**Setting the density of InN (wurtzite) through the choice of biaxial strain in the (0001) plane**

Task: find the biaxial strain in the (0001) plane at which InN (wurtzite) has a density of 6.60 g/cm³ ± 0.02 g/cm³, using PBE+D4 in CP2K 2026.2. Only -3, -1.5, 0, +1.5 and +3 % are available as settings for the runs.

The run at 0 % comes first and returns 6.72 g/cm³. So far the result is too high, and stretching a crystal usually lowers its density. The search therefore moves to +3 % and obtains 6.49 g/cm³. A straight line through the last two results points to roughly +1.6 %. We take +1.5 %, the nearest setting available, and get 6.60 g/cm³. That meets the target 6.60 g/cm³ within the tolerance. Search complete after three runs.